We ask at which biaxial strain in the (001) plane the density of Ta2O5 (Cmmm) reaches 7.570 g/cm³, within 0.020 g/cm³, and answer this with calculations using MACE-MPA-0+D3(BJ) in MACE 0.3.16. Runs are available at -1.6, -0.8, 0, +0.8 and +1.6 % and at no other settings.

We begin at 0 % and obtain 7.459 g/cm³.
The value so far is too low. Since stretching a crystal usually lowers its density, the search moves to −1.6 %, which gives 7.687 g/cm³.
The two most recent runs define a straight line that meets the target at about −0.78 %. The run at −0.8 %, the nearest available setting, gives 7.571 g/cm³.
This is within the tolerance of the target value, so the search ends.